Objective: find the pressure at which the mean nearest-neighbour distance of NdIO (P4/nmm) reaches 2.6743 Å, within 0.0030 Å. Method: MACE-MPA-0+D3(BJ) calculations in MACE. The set of permitted settings is 0, 2, 4 and 8 GPa. Runs outside this set are not possible.

The first run, at 0 GPa, gives 2.6992 Å.

Status: too high. Because pressure usually brings the atoms closer together, the search moves to 2 GPa, which yields 2.6753 Å. The target of 2.6743 Å is met within tolerance, and the search stops here.